# Finding the biaxial strain in the plane normal to [111] that gives CsPbCl3 (cubic perovskite) a chosen band gap

The question is what biaxial strain in the plane normal to [111] brings the band gap of CsPbCl3 (cubic perovskite) to 2.08 eV, give or take 0.01 eV. It is settled by PBE calculations in the unnamed plane-wave code. Runs are possible only at -2.5, -2, -1.5, -1, -0.5 and 0 %.

A first run is made at 0 %. It gives 2.21 eV. The first run used the setting at one end of the range, and its value was too high. Only settings on one side remain, so -1 % is next. It gives 2.16 eV. A straight line through the two latest points meets the target at roughly -2.60 %. Next is -2.5 %, the nearest available, giving 2.08 eV. This lies close enough to the target of 2.08 eV, and the search stops after three runs.

All runs described above, in the order they were made:

```
strain (%)  band gap (eV)
0                    2.21
-1                   2.16
-2.5                 2.08
```